At what strain along [001] under uniaxial stress does the mean nearest-neighbour distance of Al2Cu (I4/mcm) reach 2.520 Å, to within 0.002 Å? We answer this with calculations using EAM in LAMMPS. Only the settings -1.2, 0, +1.2 and +2.4 % are open to calculation, so the search proceeds over this list alone.

Our first run is made at 0 %, and it gives 2.525 Å.

So far the value is too high. Since stretching a crystal usually moves its atoms apart, the next setting should lie on the side that corrects this, and we therefore try -1.2 %, which gives 2.517 Å. Both neighbouring settings, -1.2 % and 0 %, miss the target of 2.520 Å, one from each side, and neither comes within the tolerance. We therefore take the closer, -1.2 %, with 2.517 Å. A linear estimate between the two results suggests that the target would be met at about -0.7 %, a setting not among those available.